We search 10 crystals of three elements for a band gap of 2.43 eV, allowing 0.10 eV either way. One candidate at a time, the band gap is calculated with WC in FLEUR. All calculations start from crystal structures relaxed with PBEsol. The table below lists the mean atomic mass of each candidate, which is already known.

```
candidate  structure  mean atomic mass (u)
Y2CuO4        I4/mmm                  43.6
Ca3AsF3        Pm-3m                  36.0
MnFe2Si      Heusler                  48.7
ZnCo2S4       spinel                  44.5
Ca2RuH6        Fm-3m                  20.8
WMoC             R3m                  97.3
ZnHgS2           R3m                  82.5
MnFeB2        Pmc2_1                  33.1
CaMgO2          R-3m                  24.1
HfTaC           P3m1                 123.8
```

Earlier results show that, for crystals of three elements, the band gap is mostly smaller where the mean atomic mass is higher. This is the rule we use to pick candidates. The first candidate is ZnHgS2, and its band gap comes out at 0.32 eV. Too low. The next candidate should have a lower mean atomic mass, so we pick MnFeB2, with 33.1 u, and get 0.00 eV. MnFeB2 did not behave as the rule of thumb suggested: its result moved away from the target. So the mean atomic mass is not the whole story, and we keep searching. We are too low, which points to a crystal with a lower mean atomic mass. With 20.8 u, Ca2RuH6 fits, and it gives 2.39 eV. With that, this crystal meets the target of 2.43 eV, and no further candidates need checking.